The aim is to find, among 12 crystals that contain gallium, one whose longitudinal speed of sound equals 4.483 km/s within 0.200 km/s. Candidates are calculated one at a time with PET-OMat-S, using UPET.

Earlier calculations provide the volume per atom of each candidate, listed as follows.

```
candidate       structure  volume per atom (Å³)
V2GaC                 R3m                 12.00
AlGa4InN6              Cm                 12.23
Ga4In3Sb7             R3m                 32.84
Al2GaAs2N            P3m1                 19.33
Mg3Zn3Ga4N8            C2                 12.22
VGaCo2              Pm-3m                 12.12
AlGa2As3             P3m1                 23.72
Ga6SbAs5               Cm                 24.83
TaGaPt       half-Heusler                 18.56
Al3GaInP5             R3m                 21.91
ZnGaInTe4             I-4                 33.35
GaIn3                Cmmm                 25.28
```

Earlier results for crystals that contain gallium show that those with a larger volume per atom mostly have a lower longitudinal speed of sound. This guides the choice of candidates. For Al2GaAs2N, the first candidate, the longitudinal speed of sound comes out as 5.366 km/s. The value is too high. We therefore turn to AlGa2As3, whose volume per atom is larger at 23.72 Å³, and obtain 5.006 km/s. This is above the target, so a crystal with a larger volume per atom is next: GaIn3, with 25.28 Å³. It gives 2.732 km/s. A straight line through the last two results puts the target at a volume per atom of about 24.08 Å³. Of the remaining candidates, Ga6SbAs5 comes nearest (24.83 Å³), and it gives 4.455 km/s. The search is thus complete after four runs, with this crystal as the result.